Which of the 9 crystals of space group P-43m has a density of 4.251 g/cm³, to within 0.200 g/cm³? The density is calculated for one candidate at a time with PBE in Quantum ESPRESSO.

Each candidate's mean atomic mass has already been determined and is shown in the following table.

```
candidate    mean atomic mass (u)
GePb7                       190.4
Zr4Co4BiSb3                  97.9
GaB3As4                      50.2
In4SbAs3                    100.7
In7Au4Sn                    142.5
Zr3HfS8                      59.1
Al4SbAs3                     56.8
Ga4SbAs3                     78.2
AlIn3P4                      61.9
```

The choice of candidate is guided by earlier results for crystals of space group P-43m: in these, the mean atomic mass and density mostly rise together, so a higher mean atomic mass points to a higher density.

First, Al4SbAs3 is calculated, giving 3.756 g/cm³. The last result is short of the target, so the search moves to AlIn3P4, which has a higher mean atomic mass (61.9 u). It returns 4.123 g/cm³. With this result inside the tolerance, the crystal sought has been found.